To find where the density of TiV3Mo8 (P-4m2) comes to 10.171 g/cm³, within 0.100 g/cm³, we vary the share of V replaced by Hf and calculate each setting with r2SCAN in VASP. We can compute the crystal only at 0, 33.3, 66.7 and 100 %.

Starting at 66.7 %, we get 9.832 g/cm³. The value falls short, but a single point gives no direction. A second run at 100 % yields 10.579 g/cm³. Between 66.7 % and 100 %, which are adjacent settings, the result passes through 10.171 g/cm³ somewhere, but neither setting lands close enough. 66.7 % gets nearest, at 9.832 g/cm³. A straight-line estimate places the crossing at about 82 %.